The aim was to find which of 9 crystals that contain antimony had a shear modulus of 44.39 GPa, within 0.90 GPa. The shear modulus was calculated for one candidate at a time with PET-OMAD-S in UPET 0.3.1. For reference, the candidates' volumes per atom from earlier calculations were as follows.

| candidate | structure | volume per atom (Å³) |
|---|---|---|
| GaSb | NiAs type | 23.5 |
| In2SbAs | R3m | 31.4 |
| Cs2CuSbBr6 | P4/mmm | 32.3 |
| Al5Sb4As | R3m | 27.8 |
| Mg2AgPdSb2 | P-4m2 | 21.5 |
| K2AuSb | Cmcm | 32.6 |
| Al8Bi2SbAs5 | I-42m | 25.6 |
| ScPdSb | half-Heusler | 20.8 |
| Zn2SnPbSb2As2 | P1 | 28.5 |

For crystals that contain antimony, earlier results indicated that the shear modulus was mostly lower when the volume per atom was larger. Candidates were picked on that basis. The first candidate was Cs2CuSbBr6, with a calculated shear modulus of 11.68 GPa. The result lay below the target. The next candidate, ScPdSb, had a smaller volume per atom (20.8 Å³) and gave 44.13 GPa. It matched 44.39 GPa within the tolerance, which identified it as the crystal looked for. The search took two runs.